Which of 10 crystals that contain silicon has a longitudinal speed of sound of 7.87 km/s within 0.10 km/s? To answer this, candidates were calculated one after another using MACE-MPA-0 as implemented in MACE 0.3.16. The following table lists, for each candidate, the volume per atom established in earlier calculations.

```
candidate,volume per atom (Å³)
V4GaNi4Si3 (P-43m),13.79
TiSiGeSnO8 (P1),18.98
Mn2Si5 (P4/mmm),13.60
ZrHfCo4SiGe3 (Amm2),14.34
Si2Sn (I-4m2),25.04
SiGe2SnO8 (Immm),9.97
TiTaSi2 (R-3m),16.32
Cd4SiGeSn2O12 (R-3),11.35
ZrPt7Si8 (Pm),15.75
Ta2MoSi6 (I4/mmm),14.12
```

Earlier results for crystals that contain silicon show that those with a larger volume per atom mostly have a lower longitudinal speed of sound, and this trend was used to guide the choice of candidates. Starting with TiSiGeSnO8, the calculated longitudinal speed of sound is 3.47 km/s. The result is under the target, so we moved to SiGe2SnO8, a crystal with a smaller volume per atom (9.97 Å³). Its value is 7.89 km/s. Its value matches the target of 7.87 km/s within the tolerance, so this is the crystal being looked for.